This search looks among 11 crystals of space group Pm that contain nitrogen for one whose bulk modulus is 195 GPa within 4 GPa, calculating candidates one by one with PBE in the unnamed plane-wave code.

For each candidate, the formation energy has already been calculated, and these values are collected in the following table.

```
candidate,formation energy (eV/atom)
GeSn5N8,0.326
AlGa2As2N,-0.255
Si5GeN8,-0.873
Ge5SnN8,0.096
HfSi4GeN8,-0.862
ZnAl6SiN8,-1.203
SiGe3Sn2N8,0.026
YAlGa2N4,-0.810
Si4GePbN8,-0.401
ScAlGa2N4,-0.921
Hf5GeN8,-1.191
```

Earlier results for crystals of space group Pm that contain nitrogen show that those with a higher formation energy mostly have a lower bulk modulus, and this guided the choice of candidates.

The first calculation, for AlGa2As2N, yields 80 GPa. The value falls short of the target, so the next candidate has a lower formation energy. This is ZnAl6SiN8, with -1.203 eV/atom, and it gives 192 GPa. This is the crystal that was sought, and the search ends here.